Data on crystals that contain nitrogen: selection by maximum zone-centre phonon frequency without LO shift

Which of 15 crystals that contain nitrogen has a maximum zone-centre phonon frequency without LO shift of 465.1 cm⁻¹, within 10.0 cm⁻¹? The maximum zone-centre phonon frequency without LO shift is calculated for one candidate at a time, with MACE-MPA-0 in MACE 0.3.16.

Values of the mean nearest-neighbour distance from earlier calculations are given below for all candidates.

```
candidate	mean nearest-neighbour distance (Å)
Sc2Ga5InN8 (P-42m)	2.007
Nb8Al2C3N3 (P-3m1)	2.278
TmN (rock salt)	2.402
CrAl2N3 (Pmmn)	2.018
Zr2CrN (P6_3/mmc)	2.429
TaV4CN4 (P3m1)	2.104
Zr2Hf3N5 (I4/mmm)	2.244
AlGa4BN6 (P3m1)	1.846
Sc4InN5 (R-3m)	2.267
LuInN2 (P4/mmm)	2.353
HfTaNb5N7 (Cm)	2.177
Al3Ga2AsN4 (R3m)	1.993
TaCrN (P4/nmm)	2.067
VMo2N3 (P-6m2)	2.136
AlN (zinc blende)	1.909
```

Among crystals that contain nitrogen, a larger mean nearest-neighbour distance has mostly been found together with a lower maximum zone-centre phonon frequency without LO shift in earlier results, and the selection was guided accordingly.

The first candidate is Sc2Ga5InN8, and its maximum zone-centre phonon frequency without LO shift comes out as 661.2 cm⁻¹. A crystal with a larger mean nearest-neighbour distance is required, as the last value is too high. HfTaNb5N7, whose mean nearest-neighbour distance is 2.177 Å, yields 587.0 cm⁻¹. The last value lies above the target. Moving to a larger mean nearest-neighbour distance, Nb8Al2C3N3 (2.278 Å) is calculated, and 527.5 cm⁻¹ is obtained. A straight line through the last two results puts the target at a mean nearest-neighbour distance of about 2.384 Å. Of the remaining candidates, TmN comes closest with 2.402 Å, and it gives 225.7 cm⁻¹. A crystal with a smaller mean nearest-neighbour distance is required, as the last value is too low. LuInN2, whose mean nearest-neighbour distance is 2.353 Å, yields 465.8 cm⁻¹. The target of 465.1 cm⁻¹ is matched within the tolerance by this crystal, and the search was closed after five runs.